## Searching crystals of space group Amm2 for a target mean nearest-neighbour distance

The search covers 13 crystals of space group Amm2. The goal is a mean nearest-neighbour distance within 0.03 Å of 2.44 Å, computed with PBEsol in the unnamed plane-wave code for one candidate after another.

The following table gives the mean atomic mass, already known, for each candidate.

```
candidate,mean atomic mass (u)
Tl2ICl,143
Sr2NbBiO6,57
Mg7ZnTe2Se6,60
BaSn2PbO6,68
V3Rh5,83
ScZrGa2Ge2,70
Ti2TaPd3Ge3,90
Fe3Co5Pt8,126
TiMoSi4,43
NbMoO5,38
Ba2TiSnO6,54
Zr3Ta2CN4,70
Zr2HfTiO8,45
```

Among crystals of space group Amm2, a higher mean atomic mass has mostly gone with a larger mean nearest-neighbour distance in earlier results, and the search uses this.

Tl2ICl is calculated first and gives 3.08 Å. The last result is above the target, so V3Rh5 follows, whose mean atomic mass of 83 u is lower. It yields 2.61 Å. Drawing a straight line through the last two points gives a mean atomic mass of about 61 u for the target. Mg7ZnTe2Se6, with 60 u, is the nearest remaining candidate and gives 2.57 Å. Since the value exceeds the target, we pick Zr2HfTiO8, with a lower mean atomic mass of 45 u. Its result is 2.00 Å. The last two results, joined by a straight line, point to a mean atomic mass of roughly 57 u. Among those left, Sr2NbBiO6 is closest at 57 u, and its result is 2.02 Å. The search is complete without a hit. Its guiding rule, applied to the results, places the mean atomic mass of the wanted crystal between 57 u and 60 u. All untried candidates fall outside this window. The closest value, 2.57 Å, was found for Mg7ZnTe2Se6.